**Degree of spin polarisation near the Fermi level across crystals that contain manganese: looking for a match to the target**

The goal here is to find, among 13 crystals that contain manganese, one with a degree of spin polarisation near the Fermi level of 25 %, within 4 %. Candidates were calculated one after another with RPBE in GPAW 26.7.0. Be aware that the structures were not relaxed with the same method. The relaxation was done earlier with PBEsol.

Below are the candidates with their mean atomic mass, a property known in advance.

| candidate | structure | mean atomic mass (u) |
|---|---|---|
| Sr2TiMnTe6 | P-3m1 | 104.4 |
| MnCu2SnSe4 | I-42m | 77.1 |
| MnCu2SnTe4 | I-42m | 101.4 |
| Mn3In2Ru3C2 | P4mm | 72.2 |
| Rb2MnAgF6 | Fm-3m | 44.8 |
| Mn3Fe3Sn2 | P4mm | 71.2 |
| Mn2Co3Pd | P3m1 | 65.5 |
| MnRu2Si | Heusler | 71.3 |
| MnCoNiPd | Pmm2 | 69.7 |
| Mn3Ge | Pm-3n | 59.4 |
| Cs2MnAgF6 | Fm-3m | 54.3 |
| BaMnAu2 | P4/mmm | 146.6 |
| Mn3Rh3Sn2 | P4mm | 88.9 |

Earlier results for crystals that contain manganese show that those with a higher mean atomic mass mostly have a lower degree of spin polarisation near the Fermi level. This guides the choice of the next candidate.

The search begins with Sr2TiMnTe6, which gives 15 %.

The value falls short, which points to a crystal with a lower mean atomic mass. Next is MnCu2SnTe4 (101.4 u), giving 1 %.

Here MnCu2SnTe4 moved the result away from the target, against expectation from the rule of thumb. The mean atomic mass alone does not settle it, and we go on. Since the value is too low, the next candidate should have a lower mean atomic mass. That is Mn3Rh3Sn2, at 88.9 u, and it yields 2 %.

Too low, so we looked for a lower mean atomic mass. The choice is Mn3In2Ru3C2, whose mean atomic mass is 72.2 u, and the result is 26 %.

The search is finished: this is the crystal that was sought, found after four runs.